What biaxial strain in the (11-20) plane gives CoPtO2 (R-3m) the Fermi velocity we are after

The aim was a Fermi velocity of 5.9 ×10⁵ m/s for CoPtO2 (R-3m), within 0.1 ×10⁵ m/s, by adjusting the biaxial strain in the (11-20) plane. All runs were revPBE calculations in SIESTA 5.4.2. The crystal structures themselves come from an earlier relaxation with PBEsol. Bear in mind that the only settings available for runs are -0.75, 0, +0.75 and +1.5 %.

Starting at 0 %, I obtained 6.3 ×10⁵ m/s.

Too high, then, though from one point there's no telling which way to go. I therefore did a second run at +1.5 %, which came out at 5.5 ×10⁵ m/s.

A linear estimate from the last two points puts the target at roughly +0.75 %, so the next run was at +0.75 %, the closest available setting, giving 5.9 ×10⁵ m/s.

That falls within the tolerance, so no further runs were needed.